This search asks at which biaxial strain in the (10-10) plane SiC (wurtzite) reaches a volume per atom of 10.43 Å³, within 0.03 Å³. GPAW 26.7.0 with PBEsol+D3(BJ) supplies the values. Only the settings -1.5, -0.75, 0, +0.75 and +1.5 % are available for a run, and the search stays within them.

The first run, at 0 %, gives 10.22 Å³.

The current result is too low. Since stretching a crystal usually gives it more volume, the next run moves to +1.5 %, which gives 10.48 Å³.

The target lies between the results at 0 % and +1.5 %, so the next run is at +0.75 %, between them. It gives 10.35 Å³.

The search ends without a setting that fits. The results for the neighbours +0.75 % and +1.5 % enclose the target of 10.43 Å³, but each misses it by more than the tolerance. The best available choice is +1.5 %, which gives 10.48 Å³, while a straight line between the two points reaches 10.43 Å³ at about +1.21 %.